### The strain along [11-20] under uniaxial stress at which Al3Ga2P5 (R3m) reaches a given minimum direct gap

For Al3Ga2P5 (R3m), the minimum direct gap should be 1.80 eV, within 0.02 eV. Which strain along [11-20] under uniaxial stress gives this? PBEsol calculations in VASP 6.6.1 are used to find out. The choice of setting is limited to 0, +1.2, +2.4 and +3.6 %.

Start at 0 %. The result is 1.91 eV.

Run one used an end setting and came out too high. That leaves settings on one side only. Next is +2.4 %, which gives 1.69 eV.

A linear estimate from the last two runs gives about +1.2 %. The closest setting we can use is +1.2 %. The result is 1.80 eV.

That is close enough. The search took three runs.